For LaC2 (I4/mmm), the mean nearest-neighbour distance depends on the strain along [001] under uniaxial stress. We look for the setting that gives 1.727 Å, within 0.001 Å, using PBEsol in VASP 6.6.1. Runs can only be made at -0.8, 0, +0.8 and +1.6 %.

The search begins at 0 %, and this run gives 1.736 Å.

Here the result is too high. Since stretching a crystal usually moves its atoms apart, we can tell where to look rather than guess. The next run uses -0.8 %, and it yields 1.727 Å. That value is near enough to the target, so we stop after two runs.